This search covers 14 crystals of two elements. It looks for a band gap of 4.540 eV, within 0.100 eV. Each run is an HLE17 calculation in VASP 6.6.1 for a single candidate. The calculations used structures relaxed earlier with HSE06.

The candidates and their known mean atomic masses are as follows.

| candidate | mean atomic mass (u) |
|---|---|
| WO3 (P4/ncc) | 57.96 |
| GaN (zinc blende) | 41.87 |
| SnO2 (rutile) | 50.24 |
| K2O (antifluorite) | 31.40 |
| CaO (rock salt) | 28.04 |
| Ta2O5 (C2/m) | 63.13 |
| ZnTe (wurtzite) | 96.49 |
| ZrO2 (P2_1/c) | 41.07 |
| SiO2 (P3_221) | 20.03 |
| In2O3 (R-3c) | 55.53 |
| PbSe (rock salt) | 143.09 |
| TiO2 (Pnma) | 26.62 |
| GeTe (R3m) | 100.11 |
| SiC (P3m1) | 20.05 |

The choice of candidates relies on earlier results for crystals of two elements. There, the band gap mostly falls as the mean atomic mass rises. Those with a higher mean atomic mass mostly have a smaller band gap.

The first candidate is ZrO2. Its band gap comes out as 4.026 eV. The result falls short. The search moves to a lower mean atomic mass. The candidate is K2O, at 31.40 u. The result is 3.165 eV. Against expectation, K2O moved the result away from the target. The mean atomic mass does not explain everything. Since the value is too low, SiO2 follows. Its mean atomic mass of 20.03 u is lower. The calculation gives 7.155 eV. By a straight line through the last two points, the target needs a mean atomic mass of about 27.48 u. Of the remaining crystals, CaO is closest with 28.04 u. It yields 4.509 eV. The condition is fulfilled by this crystal. No further candidates are examined.